At which biaxial strain in the (110) plane does the density of MnIr (P4/mmm) reach 15.401 g/cm³, within 0.050 g/cm³? I ran PBE calculations in VASP to find out. The settings we could run are -2.4, -1.2, 0, +1.2 and +2.4 %. Nothing in between was computed.

First run at −1.2 %: 15.724 g/cm³. Stretching a crystal usually lowers its density. Given that the value is too high, +1.2 % is the sensible next setting, and it gives 15.250 g/cm³. Drawing a straight line through the last two results puts the target near +0.4 %. I ran the nearest setting, 0 %, and got 15.485 g/cm³. Between 0 % and +1.2 % there is no other setting, and the target of 15.401 g/cm³ sits between their results. Neither is within the tolerance. The nearer one is 0 %, giving 15.485 g/cm³. Drawing a straight line between the two gives about +0.4 % for the target.